This search targets a band gap of 1.9 eV (within 0.1 eV) among 11 crystals that contain sulfur. I calculate candidates one by one with SCAN in GPAW. The geometries come from an earlier relaxation with r2SCAN, not from the method used for the properties. Each candidate's mean atomic mass is known in advance, as listed in the following table.

\begin{tabular}{lrr}
\hline
candidate & structure & mean atomic mass (u) \\
\hline
ScAg2BiS4 & P2/m & 74.7 \\
Hg2S & Pn-3m & 144.4 \\
BaTiS3 & cubic perovskite & 56.3 \\
Li3TaSe3S & R3m & 58.8 \\
Mg3ZnS4 & P-43m & 33.3 \\
Mg2InCuS4 & I-42m & 44.4 \\
Mg2TeS & I-42d & 52.1 \\
ZnPbS2 & P4mm & 84.2 \\
ZnPbTeS & P4/mmm & 108.1 \\
Au2HgSnTe2S2 & Fmm2 & 129.1 \\
CdPbSeS & P3m1 & 107.7 \\
\hline
\end{tabular}

Among crystals that contain sulfur, a higher mean atomic mass has mostly gone with a smaller band gap in earlier results, and I rely on this to choose among the candidates. I start with BaTiS3, whose band gap comes out as 0.0 eV. The value lies below the target, so I select Mg3ZnS4, with a lower mean atomic mass of 33.3 u. I find 3.6 eV. Drawing a straight line through the two most recent results, I place the target at a mean atomic mass of about 44.2 u. Among those left, Mg2InCuS4 (44.4 u) lies nearest and gives 1.5 eV. I stopped the search once no untried candidate remained with mean atomic mass between 33.3 u and 44.4 u, the range implied by my results and by the search rule. In total I made three runs. The closest I came was Mg2InCuS4's 1.5 eV.